Target: a density of states near the Fermi level of 0.366 states/eV per atom, within 0.030 states/eV per atom. Candidates: 16 crystals of space group P-4m2 that contain nitrogen. Method: PBE in VASP 6.6.1, one candidate per run. The known mean atomic masses of the candidates are as follows.

```
candidate   mean atomic mass (u)
RbGaCuN2                    49.4
RbScFeN2                    42.9
RbInCuN2                    58.4
V3Mn3Ga2N2                  48.5
KLiMoN2                     34.0
KCuMoN2                     45.3
KAgPbN2                     76.4
TiAlN2                      25.7
V3Ga2Ni3N2                  49.6
AlPN2                       21.5
InAsN2                      54.4
V3Zn3Ga2N2                  51.6
RbScNiN2                    43.4
KCuWN2                      62.9
Al2AsN                      35.7
B2SbN                       39.3
```

In earlier results for crystals of space group P-4m2 that contain nitrogen, a higher density of states near the Fermi level mostly comes with a higher mean atomic mass. Candidates are chosen with this in mind. First, KCuMoN2: the density of states near the Fermi level is 0.584 states/eV per atom. This is too high, so a crystal with a lower mean atomic mass is next: KLiMoN2, with 34.0 u. It gives 0.168 states/eV per atom. A straight line gives about 39.4 u for the mean atomic mass. Among the remaining crystals, B2SbN (39.3 u) is nearest. The result is 0.362 states/eV per atom. The result is close enough to 0.366 states/eV per atom, so this is the crystal looked for.